Share of Ga replaced by Al needed for a chosen lattice parameter a in BeGa2O4 (P2_1/m)

For BeGa2O4 (P2_1/m), we look for the share of Ga replaced by Al that brings the lattice parameter a to 7.69 Å, to within 0.01 Å, using PBE calculations in the unnamed code. Runs can be done only at 0, 25, 50, 75 and 100 %, and at no other settings.

The search opens with a run at 100 %. The result is 7.58 Å.

Run one used an extreme setting, and its value was too low. That leaves settings on one side only, and 50 % comes next, giving 7.68 Å.

That falls within tolerance, which finishes the search in two runs.